# Longitudinal speed of sound among crystals that contain caesium

The question: which of 11 crystals that contain caesium has a longitudinal speed of sound of 2.909 km/s, within 0.080 km/s? The longitudinal speed of sound is calculated with r2SCAN in the unnamed plane-wave code, for one candidate at a time. For each candidate we already have the mean atomic mass:

<table>
<tr><th>candidate</th><th>structure</th><th>mean atomic mass (u)</th></tr>
<tr><td>Cs2PtI2Cl2</td><td>Cmmm</td><td>112.2</td></tr>
<tr><td>CsRb3H4</td><td>Pm-3m</td><td>49.2</td></tr>
<tr><td>Cs2SeBr6</td><td>Fm-3m</td><td>91.6</td></tr>
<tr><td>CsRbSnCl6</td><td>F-43m</td><td>61.1</td></tr>
<tr><td>Cs2TaNbO6</td><td>P4/mmm</td><td>63.6</td></tr>
<tr><td>CsRbPb2I6</td><td>Pmn2_1</td><td>139.4</td></tr>
<tr><td>CsLiMoO4</td><td>F-43m</td><td>42.8</td></tr>
<tr><td>CsPbI3</td><td>cubic perovskite</td><td>144.2</td></tr>
<tr><td>CsScMo2O8</td><td>P-3m1</td><td>41.5</td></tr>
<tr><td>Cs3RbF4</td><td>Pm-3m</td><td>70.0</td></tr>
<tr><td>CsClO3</td><td>R3m</td><td>43.3</td></tr>
</table>

Earlier results for crystals that contain caesium show a pattern. Those with a higher mean atomic mass mostly have a lower longitudinal speed of sound. This guides our choice.

We begin with CsRbSnCl6. It gives 2.588 km/s.

This is below the target. Next comes CsRb3H4, whose mean atomic mass is lower: 49.2 u. It gives 2.776 km/s.

A lower mean atomic mass should bring the value up. So we try CsClO3, at 43.3 u. The result is 2.905 km/s.

This crystal meets the target of 2.909 km/s. The search is complete.